We want to find, among 12 crystals of space group Pmmm that contain oxygen, one whose effective hole mass is 1.48 mₑ to within 0.04 mₑ. Each candidate is calculated in turn with PBEsol in Quantum ESPRESSO.

We begin from the minimum direct gap of each candidate, known from earlier calculations and shown in the table below.

\begin{tabular}{lr}
\hline
candidate & minimum direct gap (eV) \\
\hline
BaSrTiSnO6 & 2.946 \\
SrCaTiSnO6 & 3.071 \\
BaSrHfTiO6 & 2.488 \\
Ti2SiSnO8 & 1.327 \\
Si3GeO8 & 3.914 \\
Sr4ZrTi3O12 & 2.138 \\
Si2SnPbO8 & 0.838 \\
TiSi2SnO8 & 1.440 \\
SrTiSnPbO6 & 2.736 \\
BaSrZrTiO6 & 2.403 \\
Zr2SiGeO8 & 1.402 \\
TiSiO4 & 1.252 \\
\hline
\end{tabular}

Since earlier results for crystals of space group Pmmm that contain oxygen show that a larger minimum direct gap mostly goes with a smaller effective hole mass, this trend serves as a guide in the search.

1. We begin with SrTiSnPbO6, which gives 0.58 mₑ.
2. Being below the target, this points to a smaller minimum direct gap, so we try Si2SnPbO8 at 0.838 eV. It yields 1.45 mₑ.

This settles the question: Si2SnPbO8 gives 1.45 mₑ, close enough to 1.48 mₑ, after two runs.